Finding the biaxial strain in the (001) plane at which AuSn8Sb (C222) reaches a given volume per atom

I looked for the biaxial strain in the (001) plane at which the volume per atom of AuSn8Sb (C222) comes to 27.33 Å³, within 0.03 Å³, using r2SCAN in the unnamed code. Settings other than -2.4, -1.6, -0.8 and 0 % cannot be run.

The first run, at 0 %, gives 27.56 Å³.

The value so far is too high. Since stretching a crystal usually gives it more volume, the next run was −0.8 %, which gave 27.39 Å³.

Right direction, too short a step. Going further, to −1.6 %, gives 27.24 Å³.

The search ends without a setting inside the tolerance. −1.6 % and −0.8 % are neighbours, and 27.33 Å³ falls between their results, yet both miss it. −0.8 % comes closest with 27.39 Å³. Interpolating linearly between the two gives about −1.12 % for 27.33 Å³.

The table lists every run from the steps above, in order.

| strain (%) | volume per atom (Å³) |
|---|---|
| 0 | 27.56 |
| −0.8 | 27.39 |
| −1.6 | 27.24 |